## Selecting from crystals that contain tantalum by volume per atom

Using PBEsol in VASP, we calculate the volume per atom of one candidate after another from 12 crystals that contain tantalum until one comes within 0.300 Å³ of 14.368 Å³.

The mean atomic mass of each candidate is known already. The values are these:

```
candidate	structure	mean atomic mass (u)
Li2TaOsO6	R3	48
TaMo2	Cmcm	124
TaNb2C3	C2/m	67
TaCuSe3	Amm2	96
Ta3SnO6	P6_3/mcm	76
ScTaV2Re2	Imm2	117
Ti2TaNbAl12	Pmmm	43
Ta4PtSnC4	P3m1	109
Y2TaNbO8	C222	48
ZrTaC2	Imma	74
Ti2TaNi2PdGe3	Amm2	80
Ta3Cd2	P4/mbm	154
```

For crystals that contain tantalum, previous results indicate that the volume per atom is mostly larger where the mean atomic mass is higher. The search makes use of this when choosing the next crystal. For the first candidate, TaNb2C3, the volume per atom comes out at 10.970 Å³. Since the value falls short of the target, the next candidate should have a higher mean atomic mass. This is Ta4PtSnC4, at 109 u, which yields 15.577 Å³. From the last two results, a straight line suggests a mean atomic mass of about 98 u. The remaining candidate closest to this is TaCuSe3 (96 u), giving 19.927 Å³. Contrary to the rule of thumb, TaCuSe3 takes us further from the target. Clearly mean atomic mass is not the only factor, and we continue. Since the value exceeds the target, the next candidate should have a lower mean atomic mass. This is ZrTaC2, at 74 u, which yields 11.755 Å³. Assuming a straight line through the last two results gives an estimated mean atomic mass of 81 u. Of the candidates still open, Ti2TaNi2PdGe3, with 80 u, is closest. It gives 14.202 Å³. This crystal meets the requirement, and the search is complete.